At which biaxial strain in the (001) plane does the density of Mg5ZnO6 (C2/m) come to 4.21 g/cm³, within 0.01 g/cm³? This is determined with PET-OMAD-S in UPET. No settings other than -2.4, -1.2, 0, +1.2 and +2.4 % were considered in the runs.

At 0 %, the first run yields 4.15 g/cm³. The result is too low, and stretching a crystal usually lowers its density. The next setting is therefore -2.4 %, for which 4.28 g/cm³ is obtained. From the last two runs, a straight line suggests about -1.1 %. The closest setting available is -1.2 %, which yields 4.21 g/cm³. With this, the tolerance is satisfied. In total, three runs were made.

The table below gives every run in the order performed.

| strain (%) | density (g/cm³) |
|---|---|
| 0 | 4.15 |
| -2.4 | 4.28 |
| -1.2 | 4.21 |